## Finding the strain along [110] under uniaxial stress that gives GaCo (CsCl type) a chosen density of states near the Fermi level

The aim is to find the strain along [110] under uniaxial stress at which GaCo (CsCl type) has a density of states near the Fermi level of 0.529 states/eV per atom, within 0.004 states/eV per atom. The runs use AM05 in SIESTA. Calculations are available only at -3.6, -2.4, -1.2 and 0 %.

At 0 %, the first result is 0.612 states/eV per atom. A result that is too high at an extreme setting leaves settings on one side only. The search therefore continued with -1.2 %. This run gave 0.595 states/eV per atom.

The direction was right, but the step was too short. A run at -3.6 % follows. The result is 0.526 states/eV per atom. This is close enough to the target. The search took three runs in all. Exactly 0.529 states/eV per atom would lie at about -3.50 %, interpolated between the runs.

A full list of the runs follows. The table keeps the order in which they were made.

```
strain (%)  DOS within 0.2 eV of the Fermi level (states/eV per atom)
0                                                               0.612
-1.2                                                            0.595
-3.6                                                            0.526
```